The question addressed here is at which strain along [001] under uniaxial stress the band gap of SiO2 (C2/c) reaches 7.82 eV, within 0.01 eV. It is answered by HSE06@PBE calculations in GPAW 26.7.0. Prior to these calculations, all structures were relaxed with r2SCAN. Runs can be performed at -1, 0, +1 and +2 % and at no other settings.

The first run, at 0 %, gives 7.78 eV. The value falls short of the target. Since one run does not indicate the direction of change, a second calculation is made at +2 %. It gives 7.70 eV. From a linear estimate based on the last two runs, the target lies at about -1.0 %. The next run is therefore made at -1 %, the nearest available setting, and gives 7.83 eV. The target, 7.82 eV, is thus reached within the tolerance after three runs.